Among 13 crystals of three elements, I searched for a mean nearest-neighbour distance of 1.970 Å within 0.030 Å, running revPBE in GPAW for one candidate at a time.

Known beforehand for each candidate is its mean atomic mass:

| candidate | structure | mean atomic mass (u) |
|---|---|---|
| LiNbO3 | R-3 | 30 |
| W2SiGe | P-6m2 | 117 |
| InBAs2 | P-4m2 | 69 |
| Ti4Cu3Ir | P4/mmm | 72 |
| AgAuO | P4/mmm | 107 |
| ScGaAu | P6_3mc | 104 |
| GaAlP2 | P3m1 | 40 |
| HfSiC2 | P3m1 | 58 |
| MgZnO2 | R3m | 30 |
| NaSnN | P6_3mc | 52 |
| TiTaMo2 | Heusler | 105 |
| AgPtMo6 | Pm-3 | 110 |
| PbZrO3 | cubic perovskite | 69 |

For crystals of three elements, previous results show a trend: higher mean atomic mass, mostly larger mean nearest-neighbour distance. The choice of candidates follows it. The first run, for GaAlP2, gives 2.403 Å. Too high. Moving to a lower mean atomic mass, I ran LiNbO3 (mean atomic mass 30 u) and got 1.950 Å. That is close enough to 1.970 Å to be within the tolerance, so this crystal is the one sought.